### Screening of films that contain palladium for a specified maximum atomic spin moment

The aim was to find, among 17 films that contain palladium, a crystal whose maximum atomic spin moment equals 0.731 μB to within 0.100 μB. Each candidate was calculated in turn using PBE in VASP 6.6.1. The density of states near the Fermi level of each candidate, as obtained in earlier calculations, appears in the table below.

\begin{tabular}{lrrr}
\hline
candidate & crystal structure & film & DOS within 0.2 eV of the Fermi level (states/eV per atom) \\
\hline
CoNi3Pd2(010) & Amm2 & 7.5 Å & 1.504 \\
Ni4Pd(10-11) & R-3m & 4.5 Å & 1.893 \\
FePd3(111) & Cu3Au type & 4.5 Å & 1.055 \\
NiAg2Pd(110) & Pmmm & 4.6 Å & 1.017 \\
Ni2Pd7(110) & – & 12 Å, Ni at the surface & 1.565 \\
Fe3Pd(111) & Cu3Au type & 8.6 Å & 1.235 \\
FePd(110) & P4/mmm & 7.7 Å & 0.978 \\
MnZnPd4(010) & P2\_1/m & 6.2 Å & 0.403 \\
NiPd(11-20) & R-3m & 9.4 Å & 1.678 \\
CoPd(001) & Fd-3m & 7.5 Å & 1.307 \\
MnCoNiPd(110) & Pmm2 & 8.6 Å & 0.951 \\
Co2PdRuSi4(100) & – & 9 Å, Pd at the surface & 0.627 \\
MnCoPd2(110) & Pmmm & 6.7 Å & 0.992 \\
Co2Pd(10-10) & P6\_3/mmc & 10.9 Å & 1.316 \\
Ni3Pd(100) & Pmmn & 4.2 Å & 1.870 \\
MnAlNiPd(110) & P4mm & 4.2 Å & 0.556 \\
Fe3Pd2Pt(110) & P4/mmm & 5.8 Å & 0.953 \\
\hline
\end{tabular}

In previous work on films that contain palladium, crystals with a higher density of states near the Fermi level were found for the most part to have a smaller maximum atomic spin moment. This observation informed the order in which candidates were examined.

The search started with MnAlNiPd(110), yielding 3.851 μB. To lower the value, a candidate with a higher density of states near the Fermi level was selected. Ni2Pd7(110), with 1.565 states/eV per atom, gave 1.013 μB. A linear estimate based on the two latest results puts the target near a density of states near the Fermi level of 1.665 states/eV per atom. The nearest remaining candidate is NiPd(11-20), with 1.678 states/eV per atom, which yielded 0.896 μB. Linear estimation from the two most recent results points to a density of states near the Fermi level of about 1.837 states/eV per atom. Among the remaining crystals, Ni3Pd(100), with 1.870 states/eV per atom, is closest and gave 0.762 μB. This crystal thus satisfies the target of 0.731 μB and concludes the search.